Which isotropic strain gives ZnS (zinc blende) a band gap of 2.61 eV? We accept any result within 0.01 eV. To find out, we run r2SCAN calculations in the unnamed code. Only the following settings can be chosen for a run: 0, +0.5, +1, +1.5, +2, +2.5 and +3 %.

First we try 0 %. We obtain 2.70 eV. The first run sat at one end of the range of settings, and its result came out too high. That leaves settings on one side only. The next run, at +0.5 %, gives 2.63 eV. The result got closer to the target. It still has not reached it. We go on to +1.5 % and get 2.50 eV. One result is above the target and one is below. They come from +0.5 % and +1.5 %. So we run at +1 %, between them, and obtain 2.57 eV. The search ends without a match. The target is 2.61 eV. It lies between the results for +0.5 % and +1 %, which are neighbouring settings. Neither result is within the tolerance. +0.5 % comes closest, with 2.63 eV. By linear interpolation, the target would be reached at about +0.67 %.